Identification of a crystal with a given minimum direct gap from among crystals of four elements

Among 8 crystals of four elements, one is sought whose minimum direct gap equals 1.347 eV within 0.100 eV. The candidates are calculated one after the other with HSE06 in VASP. Before these calculations, the structures were relaxed with PBE. The candidates are listed below together with their known mean atomic mass.

```
candidate,mean atomic mass (u)
AlGa2As2N (I-4m2),55
K3LiCr2O8 (P-3m1),25
ScAl2InN4 (P-42m),34
HgPb2TeO6 (Fm-3m),84
Ba2SrTi3O9 (Pmm2),43
Ge5Te3SeS (I4mm),86
HfPt2SnS8 (C2/m),79
Ga3InB4O12 (R32),28
```

Among crystals of four elements, the minimum direct gap has in earlier results mostly fallen as the mean atomic mass rises, and the search is guided accordingly. The search begins with Ga3InB4O12. Its minimum direct gap is calculated to be 4.357 eV. The result lies above the target. The next choice is therefore HfPt2SnS8, whose mean atomic mass of 79 u is higher. Its result is 1.660 eV. To lower the result, the search moves to a higher mean atomic mass: HgPb2TeO6, with 84 u, gives 1.339 eV. This crystal therefore satisfies the condition, and the search ends after three runs.